**Matching a wanted maximum zone-centre phonon frequency without LO shift across crystals that contain caesium**

This workflow searches 10 crystals that contain caesium for one whose maximum zone-centre phonon frequency without LO shift equals 252.97 cm⁻¹ to within 60.00 cm⁻¹, calculating candidates one after another with PET-MAD-S 1.6 in UPET. For each candidate, the volume per atom is known from previous calculations. The values are as follows.

| candidate | volume per atom (Å³) |
|---|---|
| CsI (CsCl type) | 48.67 |
| CsMg4AsN2 (P4/mmm) | 19.93 |
| Cs2SeBrF6 (Fm-3m) | 22.63 |
| Cs2Rb2PI (R-3m) | 54.26 |
| Cs2SnF6 (Fm-3m) | 21.29 |
| CsTi2PC (P4mm) | 24.40 |
| CsAlH4 (Cmc2_1) | 16.43 |
| Cs2Pb2I3Cl3 (P-4m2) | 44.11 |
| CsNaGeH6 (F-43m) | 16.15 |
| Cs2S3 (Cmc2_1) | 34.80 |

For crystals that contain caesium, a larger volume per atom has mostly been found together with a lower maximum zone-centre phonon frequency without LO shift in earlier results. The search uses this to decide which candidate to calculate next.

For CsI, the first crystal calculated, the maximum zone-centre phonon frequency without LO shift is 58.46 cm⁻¹.

The result falls short of the target, so the search moves to Cs2Pb2I3Cl3, whose volume per atom of 44.11 Å³ is smaller. It gives 219.18 cm⁻¹.

Since the result lies within the tolerance around the target of 252.97 cm⁻¹, this crystal is the one sought, and the search is complete.